**Which of the crystals of four elements has the wanted band gap**

We search 9 crystals of four elements for a band gap of 1.59 eV, allowing 0.10 eV. The candidates are calculated one after another with HSE06, using VASP 6.6.1. The structures used here come from an earlier relaxation with PBE.

The following table gives the known mean atomic mass for each candidate.

| candidate | structure | mean atomic mass (u) |
|---|---|---|
| LaIn3B4O12 | R32 | 36 |
| Li3VTe4O12 | P1 | 39 |
| LaSc2BO6 | R32 | 34 |
| ZnCdSn2O6 | R3 | 51 |
| Al2In6Te7S | Amm2 | 104 |
| TiZnBi2O6 | P4mm | 63 |
| GaInBi2O6 | P-6m2 | 70 |
| Zn2Cd2TeSe3 | Fmm2 | 90 |
| Sr2NbAlO6 | P4/mmm | 39 |

For crystals of four elements, earlier results show that mean atomic mass and band gap mostly move in opposite directions: a higher mean atomic mass usually means a smaller band gap. The choice follows from this.

For the first candidate, Al2In6Te7S, the calculation gives 0.42 eV. The value falls short of the target, which points to a crystal with a lower mean atomic mass. Zn2Cd2TeSe3 has 90 u, and its calculation gives 1.58 eV. The search is therefore complete after two runs, and this crystal is the answer.